Solution: choosing the pressure that gives K2Te (antifluorite) its wanted lattice parameter a

Using CHGNet 0.3.0 in the chgnet package, runs at several settings of pressure are made until the lattice parameter a of K2Te (antifluorite) lies within 0.030 Å of 8.260 Å. At settings other than 0, 1, 2 and 4 GPa, no runs are possible.

The first run, at 1 GPa, gives 8.075 Å. Here the value is too low. It is known that pressure usually shortens the lattice parameters, so 0 GPa is chosen next. The run gives 8.263 Å. That result is close enough to the target of 8.260 Å, and the search stops after two runs.